Strain along [001] under uniaxial stress needed for the target minimum direct gap of Si2N2O (Cmc2_1)

We look for the strain along [001] under uniaxial stress at which Si2N2O (Cmc2_1) has a minimum direct gap of 4.923 eV, within 0.020 eV. All runs use PBEsol+D3 in GPAW 26.7.0. Only the settings -1, 0, +1 and +2 % are available for runs.

Run 1 at +2 % gives 4.877 eV. Result of the first run: too low, at the end of the range of settings. The search therefore continues on the one remaining side, with 0 %, which gives 5.039 eV. A straight line through the last two results meets the target at about +1.4 %, so we run at the nearest available setting, +1 %, and get 4.963 eV. No setting meets the target. +1 % and +2 % are neighbours and bracket 4.923 eV, yet both miss the tolerance. Closest: +1 %, at 4.963 eV. Linear interpolation places the target near +1.5 %.